We seek, among 13 crystals that contain tungsten, a crystal whose effective hole mass is 0.62 mₑ to within 0.01 mₑ. Each candidate is calculated in turn using r2SCAN+rVV10 in VASP. Structural relaxation was carried out separately, with PBE+D3(BJ), prior to these calculations. The minimum direct gap of each candidate is known from earlier calculations and is listed below.

```
candidate  structure  minimum direct gap (eV)
W2Mo2SeS7         Cm                    1.432
WMoO4             Cm                    1.530
W4Te3S5           Pm                    1.280
WMoSe4          Pmma                    1.189
W2Se3S          P3m1                    1.425
WMoSe3S           Cm                    1.408
W2MoSe2S4         Cm                    1.546
W2TeS3        Pmc2_1                    1.350
W4SeS7            Cm                    1.583
WMoTe2Se2       P3m1                    1.295
W3MoSe8         Imm2                    1.327
W3MoSe4S4         Pm                    1.329
WMoS4            R3m                    1.683
```

Among crystals that contain tungsten, a larger minimum direct gap mostly goes with a smaller effective hole mass, according to earlier results. The search uses this rule.

We begin with W2MoSe2S4 and obtain 0.67 mₑ. The result exceeds the target. We therefore choose W4SeS7, whose minimum direct gap is larger (1.583 eV), and obtain 0.62 mₑ. The condition is satisfied, and the search is complete after two runs.